## Selection of a crystal from crystals that contain aluminium by its formation energy

For 12 crystals that contain aluminium, the aim is to find one with a formation energy of -3.49 eV/atom (tolerance 0.06 eV/atom). The formation energy was obtained one candidate at a time, using r2SCAN in GPAW.

From earlier calculations, mean nearest-neighbour distance is available for every candidate and is given in the table below.

```
candidate	mean nearest-neighbour distance (Å)
ZnAlCdAgS4 (I-4)	2.34
ScAlBN3 (P-3m1)	1.76
AlAg (R-3m)	2.79
AlAgS2 (I-42d)	2.34
AlP (NiAs type)	2.52
AlIn5As2P4 (Pmm2)	2.50
Al2GaAs3 (P3m1)	2.46
Ti3AlN (Pm-3m)	2.23
LuAlO3 (P6_3/mmc)	1.93
AlN (NiAs type)	2.04
AlIn2As2P (Imm2)	2.48
Zn4AlInO7 (P6_3/mmc)	1.95
```

Earlier results for crystals that contain aluminium indicate that those with a larger mean nearest-neighbour distance mostly have a higher formation energy, and the choice was guided by this.

The first candidate is AlAg, for which a formation energy of -0.02 eV/atom is obtained. To bring the result down, LuAlO3 was tried, having a smaller mean nearest-neighbour distance of 1.93 Å. It gives -3.52 eV/atom. This is therefore the crystal that was being looked for, with the target of -3.49 eV/atom met within tolerance.